# Locating a wanted transverse speed of sound among crystals of three elements

The question addressed here is which of 13 crystals of three elements has a transverse speed of sound of 3.5 km/s, within 0.1 km/s. The transverse speed of sound is calculated with MACE-MPA-0 in MACE 0.3.16 for one candidate at a time.

Earlier calculations have already provided the volume per atom for every candidate, and these values are collected below.

```
candidate  structure  volume per atom (Å³)
Al4NiPt         I422                  15.2
Sn4S7O           R3m                  23.0
CoNi2Mo2        I4mm                  12.8
Ni12PdPt2       C2/m                  12.1
PtRuW6        P4/mmm                  15.6
Zn3Ag3Sn2         Pm                  19.6
CoNiRu          C2/m                  12.0
HfTaN         Pmn2_1                  14.4
MoSiGe        Pmn2_1                  15.1
PdPtGe2       Pmn2_1                  16.6
FeCoNi6       P4/mmm                  11.1
ZrNbC2        P4/nmm                  12.3
Na4PtO4         I4/m                  13.9
```

The choice of candidates is guided by earlier results for crystals of three elements, in which the transverse speed of sound is mostly lower where the volume per atom is larger.

The first candidate is CoNiRu, and its transverse speed of sound is calculated to be 3.2 km/s.

Because the value is below the target, FeCoNi6 is tried next, since its volume per atom of 11.1 Å³ is smaller. It returns 3.5 km/s.

This crystal is therefore the one that was sought, and the search ends here.